For CrTe (NiAs type), the biaxial strain in the (11-20) plane is sought at which a maximum atomic spin moment of 2.85 μB is obtained, with a tolerance of 0.02 μB. All runs were carried out with PBEsol in GPAW 26.7.0. The set of settings for which runs are possible is limited to -2.4, -1.2, 0, +1.2 and +2.4 %.

A first run at 0 % gives 3.02 μB. As the value is too high and one run gives no indication of the direction to take, the calculation is repeated at −2.4 %, yielding 2.85 μB. The result therefore agrees with the target of 2.85 μB within the tolerance, so no further runs were made. In total, two runs were required.